### Searching films that contain aluminium for a wanted band gap

This entry follows a search through 9 films that contain aluminium for a band gap of 1.988 eV, within 0.050 eV. Each candidate is calculated in turn with PBEsol, using the unnamed plane-wave code. Earlier calculations give the mean nearest-neighbour distance of each candidate, listed below.

```
candidate	crystal structure	film	mean nearest-neighbour distance (Å)
AlGa2InO6(100)	–	13 Å, Al at the surface	1.8803
Al3Cu2(11-20)	P-3m1	8.2 Å	2.4699
Al3GaP2N2(11-20)	P3m1	5.2 Å	2.0315
Y2AlRe2Sb(010)	Amm2	6.3 Å	2.6585
MgAl5(010)	–	7 Å, Al at the surface	2.7903
Al3Ga2Sb5(100)	C2	14.5 Å	2.6657
Al2NiRu(110)	P4/mmm	8.4 Å	2.4780
NaLiAl2Se4(010)	C222_1	9.6 Å	2.4741
AlGa4Sb5(11-20)	R3m	4.3 Å	2.6066
```

Since earlier results for films that contain aluminium show a larger mean nearest-neighbour distance mostly going with a smaller band gap, the search follows that pattern when choosing candidates. First up is Al3Cu2(11-20). Its band gap comes out at 0.000 eV. Since that is too low, we pick AlGa2InO6(100), whose mean nearest-neighbour distance is smaller at 1.8803 Å. Its result is 1.970 eV. That fits, so the search stops with this crystal.